## A crystal with the target surface energy among films with (0001) faces

To find which of 13 films with (0001) faces has a surface energy of 1.11 J/m² within 0.10 J/m², I calculated the candidates one by one with LDA in CP2K.

For reference, the candidates and their mean nearest-neighbour distance, known from earlier calculations, are:

| candidate | crystal structure | film | mean nearest-neighbour distance (Å) |
|---|---|---|---|
| Al(0001) | P6_3/mmc | 16.5 Å | 2.79 |
| Si3N4(0001) | P6_3/m | 4.4 Å | 1.65 |
| B6P(0001) | R-3m | 7.9 Å | 1.71 |
| Ni3Sn(0001) | P6_3/mmc | 8.4 Å | 2.47 |
| Ge3N4(0001) | P6_3/m | 4.6 Å | 1.76 |
| Al2S3(0001) | R-3c | 5.4 Å | 2.22 |
| Cu2Sn3(0001) | P6_3/mmc | 18.8 Å | 2.60 |
| In(0001) | P6_3/mmc | 5.4 Å | 3.27 |
| AlCoO3(0001) | R-3 | 8.6 Å | 1.80 |
| Sc(0001) | hcp | 20.3 Å | 3.09 |
| MgSnO3(0001) | R-3 | 9.4 Å | 1.98 |
| VSi2(0001) | P6_222 | 10.5 Å | 2.45 |
| Zr(0001) | hcp | 10.2 Å | 3.01 |

For films with (0001) faces, earlier calculations show that the surface energy mostly falls as the mean nearest-neighbour distance rises: a larger mean nearest-neighbour distance usually comes with a lower surface energy. This guided my choice.

1. The first candidate is AlCoO3(0001), whose surface energy comes out as 1.85 J/m².
2. Since the result exceeds the target, the next candidate has a larger mean nearest-neighbour distance. I took Al2S3(0001) (2.22 Å) and obtained 0.65 J/m².
3. Drawing a straight line through the two most recent results gives a mean nearest-neighbour distance of roughly 2.06 Å. I therefore calculated MgSnO3(0001) (1.98 Å), the nearest candidate left, and obtained 1.23 J/m².

I stopped the search at this point. The results and the search rule put the wanted mean nearest-neighbour distance between 1.98 Å and 2.22 Å, but no untried candidate lies in this interval. Of the crystals I computed, MgSnO3(0001) came closest, at 1.23 J/m².